# Which thickness of a film with (110) faces gives MgRh (CsCl type) the wanted mean nearest-neighbour distance

Runs with PBE in Quantum ESPRESSO 7.5 determine at which thickness of a film with (110) faces the mean nearest-neighbour distance of MgRh (CsCl type) equals 2.6725 Å, within 0.0006 Å. The search is limited to the settings 4.4, 6.6, 8.8 and 11 Å.

A first run at 4.4 Å returns 2.6567 Å. An extreme setting gives the first value, and that value is too low. The search therefore continues on the one remaining side with 8.8 Å, which returns 2.6724 Å. The target of 2.6725 Å is met within the tolerance, so no further run is needed.